Matching a wanted density in ZnHgO2 (Cmmm) by changing the strain along [100] under uniaxial stress

I search for the strain along [100] under uniaxial stress that gives ZnHgO2 (Cmmm) a density of 7.661 g/cm³, within 0.005 g/cm³. The runs use MACE-MPA-0 in MACE. The available runs cover 0, +1.2, +2.4 and +3.6 %, with nothing in between.

At 0 %, the first run comes out at 7.731 g/cm³.

So far the value comes out too high. I choose +2.4 % next because stretching a crystal usually lowers its density, and it gives 7.663 g/cm³. This meets the target 7.661 g/cm³ within the tolerance, so no further runs are needed.